### The formation energy of crystals of space group R-3 and a search for a target value

We have 13 crystals of space group R-3 to choose from. We want one with a formation energy of -0.7778 eV/atom, give or take 0.0900 eV/atom. Each candidate is calculated in turn with vdW-DF-cx in SIESTA 5.4.2.

From earlier calculations, each candidate has a known mean nearest-neighbour distance. The table collects them.

| candidate | mean nearest-neighbour distance (Å) |
|---|---|
| SiSn3O8 | 1.93 |
| Sr2TaBiO6 | 2.13 |
| LiBi6Se8 | 2.89 |
| TlMo6Te8 | 2.76 |
| TlMo6S8 | 2.44 |
| LiSbO3 | 2.04 |
| TlMo6Se8 | 2.59 |
| LiBiO3 | 2.12 |
| PTe3H | 2.38 |
| ZrTiTa12 | 2.83 |
| SbTe3H | 2.42 |
| AsTe3H | 2.39 |
| TaSn2BiO6 | 2.13 |

We can lean on earlier results for crystals of space group R-3. In those, crystals with a larger mean nearest-neighbour distance mostly had a higher formation energy. The choice follows this trend.

First candidate: SiSn3O8. Its formation energy is -1.8099 eV/atom. That is too low. So next we pick a crystal with a larger mean nearest-neighbour distance: Sr2TaBiO6, at 2.13 Å. It gives -2.8803 eV/atom. The rule of thumb fails for Sr2TaBiO6. Its result is further from the target. Other things matter besides the mean nearest-neighbour distance. We go on. We are below the target. So we look for a larger mean nearest-neighbour distance. TlMo6Te8, at 2.76 Å, gives -0.1737 eV/atom. A straight line through the last two results puts the target at a mean nearest-neighbour distance of about 2.62 Å. Of the crystals left, TlMo6Se8 comes nearest, at 2.59 Å. It gives -0.4909 eV/atom. A linear estimate through the last two points gives a mean nearest-neighbour distance of about 2.44 Å. Among the remaining crystals, TlMo6S8 is nearest (2.44 Å). We get -0.8340 eV/atom. So the search ends here, after five runs. This is the crystal we wanted.